**A wanted Young's modulus among crystals that contain gallium**

We look for a Young's modulus of 190.43 GPa, within 10.00 GPa, among 11 crystals that contain gallium. Each candidate is calculated in turn with PET-OMat-S in UPET. Earlier calculations give the following values of mean nearest-neighbour distance for the candidates.

| candidate | mean nearest-neighbour distance (Å) |
|---|---|
| Al2GaB3N6 (P31m) | 1.654 |
| Sc3Al3Ga3In2BN12 (P3) | 1.910 |
| AlGa2TlP4 (Pm) | 2.408 |
| AlGa2N3 (P3m1) | 1.933 |
| SrGaCuP2 (I-4m2) | 2.614 |
| Al2GaIn3N6 (P31m) | 1.976 |
| GaAg6Sn (P-6m2) | 2.946 |
| Y2AlGaPt8 (Cmmm) | 2.662 |
| NaGaS2 (I-42d) | 2.426 |
| MnGaCu2Te4 (I-4) | 2.605 |
| GaIn2SbP2 (P3m1) | 2.541 |

In previous results for crystals that contain gallium, the Young's modulus is mostly lower when the mean nearest-neighbour distance is larger. That trend guides which candidate to try.

For MnGaCu2Te4, the first candidate, the result is 36.70 GPa.

The value falls short, so the next choice is Al2GaIn3N6, with a smaller mean nearest-neighbour distance of 1.976 Å. It comes out at 198.68 GPa.

This crystal is the one that was looked for, so the search stops here.